The question here is at which biaxial strain in the (10-10) plane the volume per atom of Co2NiCu (R3m) reaches 11.458 Å³, within 0.020 Å³. We'll answer it with EAM calculations in LAMMPS. The runs are limited to 0, +0.8, +1.6 and +2.4 %, with nothing in between.

First try: 0 %, which gives 11.239 Å³. The value so far is too low, and we know that stretching a crystal usually gives it more volume. That points us to +1.6 %, which gives 11.456 Å³. This result meets the target within the tolerance, and with two runs made, we're finished.